The question was which strain along [100] under uniaxial stress brings the band gap of SrHfO3 (I4/mcm) to 4.54 eV, give or take 0.01 eV. I answered it with r2SCAN+rVV10 runs in VASP 6.6.1. I didn't relax the structures with the method used here. They had been relaxed with PBE beforehand. Keep in mind that the settings are limited to 0, +0.75, +1.5 and +2.25 %.

The starting point was 0 %, which gave 4.58 eV.

The first run used a setting at one end of the range, and its value was too high. So only settings on one side are left. Next I tried +0.75 %. It gives 4.54 eV.

This lies within the tolerance of the target. The search took two runs.